### Selecting from crystals of space group Cm by longitudinal speed of sound

Which of 10 crystals of space group Cm has a longitudinal speed of sound of 5.50 km/s, within 0.20 km/s? We calculate the longitudinal speed of sound one candidate at a time with PET-OMat-S in UPET.

The table below gives the known mean atomic mass of each candidate.

```
candidate   mean atomic mass (u)
Al5Sb2As2P                 55.92
Cu3AgPt                    98.72
GaIn2As2N                  77.20
Mg5SeS4                    32.87
Zr3Hf5S4                  107.86
CoCu5Pt                    81.68
ZrNb2MoN4                  53.63
Al3GaIn2N6                 38.70
MgZnCd2Te4                103.11
AlInAuAs3                  93.92
```

In earlier results for crystals of space group Cm, mean atomic mass and longitudinal speed of sound mostly move in opposite directions: a higher mean atomic mass tends to mean a lower longitudinal speed of sound.

The search begins with Zr3Hf5S4, which gives 4.76 km/s.

With the result below the target, the next choice is AlInAuAs3, which has a lower mean atomic mass of 93.92 u. Its result is 3.41 km/s.

Against expectation, AlInAuAs3 ends up further from the target. The mean atomic mass is only part of the picture, and the search continues. With the result below the target, the next choice is Al5Sb2As2P, which has a lower mean atomic mass of 55.92 u. Its result is 5.45 km/s.

That lies close enough to 5.50 km/s, so this is the crystal the search was meant to find.